## Volume per atom of La3TiAl2O9 (P4/mmm) as a function of strain along [110] under uniaxial stress

The task: find the strain along [110] under uniaxial stress at which the volume per atom of La3TiAl2O9 (P4/mmm) comes to 11.662 Å³, within 0.010 Å³. The runs use PBE in VASP. The choice of settings is fixed. Calculations can be done at -2, -1, 0, +1 and +2 %, and at no other values.

Run one is at 0 %. It yields 11.550 Å³.
Our value is too low. Because stretching a crystal usually gives it more volume, the search moves toward +2 %. That run gives 11.656 Å³.
This is within the tolerance. The search ends.